Target: effective hole mass of 1.77 mₑ, tolerance 0.06 mₑ, among 10 crystals of four elements. Effective hole mass is computed per candidate, using PBEsol in GPAW 26.7.0. Geometry came from a prior PBE relaxation.

Earlier calculations supply minimum direct gap for all candidates, listed below.

```
candidate  structure  minimum direct gap (eV)
Zr2HfTiS8      P-4m2                     0.30
Ca2TiSnO6     P4/mmm                     2.42
AlGa2As2P       Imm2                     0.93
Y3Sc2InN6       P3m1                     0.99
Al2GaInO6         R3                     2.85
CaPtB2O6         R-3                     2.34
AlGaInP3        P3m1                     0.97
LaAl2BiO6        R32                     2.67
Si2GeSnO8       P2/m                     2.08
YSc2GaN4        P4mm                     0.44
```

Earlier results on crystals of four elements show a trend: where minimum direct gap is larger, effective hole mass is mostly larger. Candidates are chosen with this in mind.

Starting point AlGaInP3, result 0.22 mₑ. This lies below the target. A crystal with a larger minimum direct gap is tried next: Al2GaInO6, at 2.85 eV. The result is 1.81 mₑ. Target met. This crystal ends the search after two runs.